Among 8 crystals of space group P-3m1, one with a density of 10.1 g/cm³, within 0.2 g/cm³, was to be found. Candidates were calculated one at a time with PBE in VASP 6.6.1. Known values of the mean atomic mass for all candidates are listed below.

| candidate | mean atomic mass (u) |
|---|---|
| MgCd5O6 | 56.86 |
| In3PN2 | 67.24 |
| Y | 88.91 |
| ZnGa4O2 | 53.75 |
| Ag | 107.87 |
| CuAu2Cl3 | 93.97 |
| YNbN2 | 52.46 |
| Ta3P2 | 120.96 |

Among crystals of space group P-3m1, earlier results indicate that the density is mostly higher where the mean atomic mass is higher. This served as a guide in the search. First, ZnGa4O2 was calculated, with a result of 5.9 g/cm³. Too low, so the search moved to a higher mean atomic mass, choosing Ag at 107.87 u. It gave 10.1 g/cm³. This lies within the tolerance, and the search was stopped after two runs, with this crystal as the result.